Our target is an effective hole mass of 0.436 mₑ, with a tolerance of 0.040 mₑ. The candidates are 10 crystals that contain germanium. We compute their effective hole masses one by one with r2SCAN+rVV10 in VASP.

Earlier calculations provide one number per candidate, the band gap. The table shows them.

| candidate | band gap (eV) |
|---|---|
| Si3Ge (P-4m2) | 0.506 |
| Ge4TeSeSO (Pm) | 0.617 |
| SiGe (zinc blende) | 0.724 |
| Ge2O3 (R-3) | 3.139 |
| Ge4Te3Se (Pmc2_1) | 0.484 |
| Ge3Sn5O8 (Cm) | 1.676 |
| Lu2Ge2O5 (P-3m1) | 0.732 |
| Ge2SeS (Pmn2_1) | 1.175 |
| GeSnS2 (P4mm) | 0.333 |
| GeBiSbTe4 (C2/m) | 0.528 |

Among crystals that contain germanium, a larger band gap mostly goes with a larger effective hole mass. This is known from earlier results. It helps us choose the next candidate.

1. We start with Si3Ge. The calculation gives 0.194 mₑ.
2. That value is too low. A larger band gap should help, so we try Lu2Ge2O5 (0.732 eV). The result is 1.545 mₑ.
3. From the last two points, a straight line predicts a band gap of roughly 0.546 eV. The nearest remaining crystal is GeBiSbTe4, with 0.528 eV. It yields 0.108 mₑ.
4. We draw a straight line through the last two results. It reaches the target near a band gap of 0.575 eV. The closest candidate left is Ge4TeSeSO (0.617 eV), which gives 0.424 mₑ.

That is close enough to 0.436 mₑ. This crystal is our answer.